# Tuning the mean nearest-neighbour distance of Zn3CdSeS3 (Pm) by biaxial strain in the (001) plane

This run series determines the biaxial strain in the (001) plane at which the mean nearest-neighbour distance of Zn3CdSeS3 (Pm) reaches 2.3833 Å, within 0.0005 Å. Each run is a Stillinger-Weber calculation in LAMMPS 22 Jul 2025. Calculations are restricted to the settings 0, +0.5, +1 and +1.5 %.

The search starts at +0.5 %. The result is 2.3872 Å. The current value is too high. It is known that stretching a crystal usually moves its atoms apart. The search therefore moves to 0 %, which gives 2.3832 Å. The target of 2.3833 Å is reached within the tolerance. The search stops after two runs.